To identify which of 14 crystals that contain boron had a volume per atom of 20.061 Å³ within 0.500 Å³, the candidates were calculated individually with PET-MAD-S 1.6 in UPET. The table below gives the known mean atomic mass of each candidate.

<table>
<tr><th>candidate</th><th>structure</th><th>mean atomic mass (u)</th></tr>
<tr><td>CoMoB</td><td>Pnma</td><td>55</td></tr>
<tr><td>InB3Sb4</td><td>P-43m</td><td>79</td></tr>
<tr><td>Al2Ga3BN6</td><td>P3m1</td><td>30</td></tr>
<tr><td>LaRu3B2</td><td>P6/mmm</td><td>77</td></tr>
<tr><td>Ga2B3P2N3</td><td>Cm</td><td>28</td></tr>
<tr><td>InB5Sb4As2</td><td>P3m1</td><td>67</td></tr>
<tr><td>InB2Sb3</td><td>Imm2</td><td>84</td></tr>
<tr><td>AlBSbAs</td><td>Pmm2</td><td>59</td></tr>
<tr><td>AlBAsN</td><td>P3m1</td><td>32</td></tr>
<tr><td>Al3BC3</td><td>P6_3/mmc</td><td>18</td></tr>
<tr><td>ScBSe3</td><td>R-3c</td><td>59</td></tr>
<tr><td>GaBAsN</td><td>Pmn2_1</td><td>42</td></tr>
<tr><td>Ga2InBP4</td><td>P3m1</td><td>49</td></tr>
<tr><td>B3As2N</td><td>Imm2</td><td>33</td></tr>
</table>

Among crystals that contain boron, a higher mean atomic mass had been found mostly to go with a larger volume per atom in earlier results. The search made use of this trend. The first candidate was CoMoB, whose volume per atom came out as 10.065 Å³. To raise the result, a candidate with a higher mean atomic mass was selected, namely InB2Sb3 (84 u). It gave 22.462 Å³. The value lay above the target, so the search moved to a lower mean atomic mass. For LaRu3B2, with 77 u, the calculation gave 13.649 Å³. A straight line through the last two results put the target at a mean atomic mass of about 82 u. Of the candidates left, InB3Sb4 came nearest, at 79 u, and it gave 21.911 Å³. The search, which comprised four runs in total, did not produce the wanted crystal. Its guiding rule and the results obtained up to that point required a mean atomic mass from 77 u to 79 u, and no remaining candidate met this condition. The nearest result, 21.911 Å³, belonged to InB3Sb4.